To find the pressure at which the mean nearest-neighbour distance of Be4TeO7 (F-43m) is 1.645 Å, within 0.002 Å, I ran a series of calculations with PBEsol in VASP. I should add that I can only run the calculations at 0, 3, 6 and 12 GPa and at nothing in between.

The first setting was 0 GPa, with a result of 1.655 Å.

The value so far was too high, and since pressure usually brings the atoms closer together, the next setting had to lie on the side that corrects this. I chose 3 GPa, which gave 1.646 Å.

Since this lies within the tolerance, the search was complete after two runs.